The aim was to find the biaxial strain in the (001) plane at which the density of SiGe (zinc blende) reached 3.759 g/cm³, within 0.007 g/cm³. This was done with PBE calculations in VASP 6.6.1. Only the settings -0.75, 0, +0.75 and +1.5 % were available for the runs.

The first run, at +1.5 %, gave 3.744 g/cm³. At this stage the result was too low. It is known that stretching a crystal usually lowers its density, so the search moved to 0 %. There the value was 3.817 g/cm³. The results at 0 % and +1.5 % bracketed the target, and a run at +0.75 %, between them, gave 3.780 g/cm³. The target of 3.759 g/cm³ lay between the results for +0.75 % and +1.5 %, which were neighbouring settings, but neither result was within the tolerance. The closer of the two was +1.5 %, with 3.744 g/cm³. A straight line between the two results reached the target at about +1.19 %.